For TiO2 (I4_1/amd), runs with MACE-MPA-0 in MACE search for the share of Ti replaced by Zr that brings the density to 4.0 g/cm³, within 0.1 g/cm³. At settings other than 0, 25, 50, 75 and 100 %, no runs can be done.

With 75 % as the starting point, the value is 4.4 g/cm³.

That is too high, and one run does not show which way to go, so a second run follows at 25 %. It gives 4.0 g/cm³. The target of 4.0 g/cm³ is met within the tolerance, and the search is complete after two runs.